Screening crystals that contain tungsten by their density

Which of 10 crystals that contain tungsten has a density of 14.81 g/cm³, within 0.40 g/cm³? To find out, we calculate the density with PBEsol in VASP, one candidate at a time. Here are the candidates with their mean atomic mass, which is known in advance.

| candidate | structure | mean atomic mass (u) |
|---|---|---|
| Zr2TaWC4 | C2/m | 74 |
| AlW3 | R-3m | 145 |
| TaVWN3 | Amm2 | 76 |
| Ga3WMo2O12 | C2/m | 43 |
| HfTa2WC4 | R3m | 97 |
| ZrWGe2O8 | Cmm2 | 46 |
| TiAl4W | Fdd2 | 57 |
| CrWO6 | P42_12 | 41 |
| W5MoN6 | Imm2 | 92 |
| TiNi2W | P4/mmm | 87 |

For crystals that contain tungsten, earlier results show that the mean atomic mass and the density mostly rise together, so that a higher mean atomic mass goes with a higher density. We used this trend to pick the next candidate.

1. The first candidate is TiAl4W, and its density comes out as 5.13 g/cm³.
2. We need to bring the value up, so the next crystal should have a higher mean atomic mass. We pick AlW3 (145 u) and get 15.48 g/cm³.
3. This is too high, so we next take a crystal with a lower mean atomic mass: W5MoN6, whose mean atomic mass is 92 u. It gives 15.09 g/cm³.

This is the crystal we were looking for, so the search ends here after three runs.